# KNiPS4 (P4_2/mnm): choice of biaxial strain in the (001) plane for a target volume per atom

At what biaxial strain in the (001) plane does the volume per atom of KNiPS4 (P4_2/mnm) reach 27.5 Å³, within 0.1 Å³? Calculations with r2SCAN in VASP answer this. No setting other than 0, +1, +2 and +3 % is open for a run.

The first run, at 0 %, gives 26.5 Å³. The last result was too low. The choice of the next setting follows from the fact that stretching a crystal usually gives it more volume. That setting is +2 %. It yields 27.2 Å³. A linear estimate from the last two runs puts the target near +2.9 %. The run is made at +3 %, the closest available setting. The result is 27.5 Å³. This lies close enough to the target of 27.5 Å³. The search stops after three runs.